Problem: which of the 9 crystals that contain tin has a formation energy of 0.47 eV/atom, to within 0.03 eV/atom? The formation energy is calculated with PET-OMat-S in UPET 0.3.1, one candidate at a time.

For reference, earlier calculations provide the mean nearest-neighbour distance of every candidate:

```
candidate	structure	mean nearest-neighbour distance (Å)
Sn2PbS3	P-3m1	2.9367
Ti4GeSn2C	Pm	2.4230
Si2Sn3	R3m	2.6184
Ag2HgSnSe2S2	Amm2	2.5468
Sr4Sn3	I-43d	3.4052
CaLiSn	P-6m2	2.9992
SiSnC	C2/m	1.9133
Ta6GeSn	Pm-3	2.6854
SnPbTeSe	R3m	3.0942
```

Among crystals that contain tin, a larger mean nearest-neighbour distance has mostly gone with a lower formation energy in earlier results, and we use this to choose.

1. Candidate 1 is Ta6GeSn, with a formation energy of -0.09 eV/atom.
2. Too low, so SiSnC is tried next, with its smaller mean nearest-neighbour distance of 1.9133 Å. Result: 0.48 eV/atom.

This is the crystal we were looking for, so the search ends here.